## Worked example: the biaxial strain in the (100) plane at which MgSnPb3S5 (I4mm) reaches a given volume per atom

At what biaxial strain in the (100) plane does the volume per atom of MgSnPb3S5 (I4mm) reach 24.50 Å³, to within 0.06 Å³? We answer this with calculations using PBEsol in VASP 6.6.1. Runs are available at 0, +1, +2 and +3 % only, so the answer must be sought among these settings.

Starting at +3 %, the result is 25.03 Å³. It is known that stretching a crystal usually gives it more volume. With the present result too high, that points us towards +2 %, and the calculation there gives 24.70 Å³. The straight line through the last pair of points crosses the target at about +1.4 %, so the next run is at +1 %, the nearest setting. It yields 24.38 Å³. Between +1 % and +2 % there are no further settings, and although their results straddle 24.50 Å³, neither is close enough. We report +1 % as the closest, at 24.38 Å³. Drawing a straight line between the two results, the target would be met at about +1.4 %.